Calculations with PET-MAD-S 1.6 in UPET are used to find, among 8 crystals of space group Cmmm, a crystal whose volume per atom equals 31.90 Å³ to within 0.80 Å³. Only one candidate is calculated at a time.

The mean atomic mass of each candidate is already known and is listed in the following table.

```
candidate  mean atomic mass (u)
TiTaAl6                    48.8
Sn3PbO8                    57.6
W2MoS9                     62.7
W2MoSe9                    97.9
W2MoO9                     50.6
TiSiC                      29.3
Ti4C3                      32.5
TaVS5                      56.0
```

For crystals of space group Cmmm, a higher mean atomic mass has been found in earlier results to go mostly with a larger volume per atom, and the selection was guided accordingly.

For W2MoS9, the first candidate, the volume per atom is calculated to be 27.26 Å³.

A crystal with a higher mean atomic mass is required because the result lies below the target. W2MoSe9, with a mean atomic mass of 97.9 u, is calculated next and gives 31.46 Å³.

This crystal is thus the one sought, and no further candidates were calculated. In total, two runs were made.